The question is which of 9 films that contain antimony reaches an electron affinity of 4.472 eV, to within 0.020 eV. Each candidate is calculated in turn using PBE+D3(BJ) in SIESTA. Before these calculations, the structures were relaxed with a different method, PBE. The band gap of each candidate is known from earlier calculations and is listed in the table below.

```
candidate        crystal structure    film  band gap (eV)
In4SbAs3(11-20)               P3m1  11.1 Å          0.677
AlGa2Sb2As(010)               Imm2   4.3 Å          1.176
GaIn2Sb2As(010)                 Cm   4.5 Å          1.281
Al4SbAsP2(010)                  Cm   4.1 Å          2.009
Ga5Sb2As3(010)                  Cm   6.3 Å          0.285
Sb4Te5Se(010)                   Cm   4.2 Å          1.509
Al2Ga3Sb5(100)               I-4m2   8.8 Å          0.693
Ga4InSb5(11-20)                R3m   8.9 Å          0.653
GaAlSb2(010)                Pmc2_1  22.7 Å          0.635
```

Among films that contain antimony, a larger band gap has mostly come with a smaller electron affinity in earlier results. The search used this to decide which candidate to try.

1. Starting with GaIn2Sb2As(010), the calculated electron affinity is 3.553 eV.
2. Because this is too low, we move to a smaller band gap and calculate GaAlSb2(010), whose band gap is 0.635 eV. This gives 3.820 eV.
3. Too low, so a crystal with a smaller band gap is tried: Ga5Sb2As3(010), at 0.285 eV, which gives 4.474 eV.

This crystal meets the target within the tolerance, which ended the search after three runs.